Task: find the pressure at which the density of Al8Sn3C3 (C2/m) reached 4.418 g/cm³, within 0.020 g/cm³. Calculations were run with PBEsol in VASP 6.6.1. We could run the calculations at 0, 2.5, 5 and 7.5 GPa, and at no other settings.

Run 1 was made at 0 GPa and gave 4.163 g/cm³. Result too low. Because pressure raises the density, the search moved to 2.5 GPa, which returned 4.297 g/cm³.

A linear estimate placed the target at about 4.8 GPa. The run was made at 5 GPa instead, as the nearest possible setting, and gave 4.412 g/cm³. That met the target within the tolerance. The search was closed after three runs.